Which pressure brings the mean nearest-neighbour distance of ZnAlGaS4 (I-4) to 2.262 Å? We accept anything within 0.001 Å. To find out, we run r2SCAN in VASP 6.6.1. The catch is that runs exist for 0, 0.5, 1 and 2 GPa and for nothing in between.

At 0 GPa, the first run gives 2.276 Å. Right now we are too high. From physics, pressure usually brings the atoms closer together. So the next run should use 0.5 GPa. That run gives 2.272 Å. The last two runs define a straight line. That line reaches the target around 1.75 GPa. So we go to 2 GPa, which gives 2.262 Å. That is close enough to the target. The search took three runs.

Below is the full list of runs. Each row is one run, in the order it was made.

```
pressure (GPa)  mean nearest-neighbour distance (Å)
0                                             2.276
0.5                                           2.272
2                                             2.262
```